Among 16 crystals of space group Cm, we looked for a minimum direct gap of 4.463 eV, within 0.200 eV. The minimum direct gap was computed with r2SCAN in VASP 6.6.1 for one candidate at a time. We list below the formation energy of each candidate. The values come from earlier calculations.

```
candidate	formation energy (eV/atom)
CaNbVO6	-2.990
AlGa2BAs4	-0.289
MgSiO3	-2.752
La3LuO6	-3.742
Hf2SnPb3O9	-2.452
Al5InN6	-1.376
ZnCd5SeS5	-0.805
Lu2NbAlO7	-3.480
Ga3AsP2	-0.483
ScGaIn4N6	-0.500
MgZnCd2Te4	-0.675
In8AsP7	-0.372
In6AsP5	-0.372
CrW3O12	-2.064
MgHg7O8	-0.582
Sn4TeSe2S5	-0.411
```

For crystals of space group Cm, earlier results show that the minimum direct gap is mostly smaller where the formation energy is higher. The search made use of this.

We began with ZnCd5SeS5, which gives 1.524 eV. To raise the result, we chose Lu2NbAlO7, whose formation energy is lower (-3.480 eV/atom). This gives 4.590 eV. This is the crystal that was sought.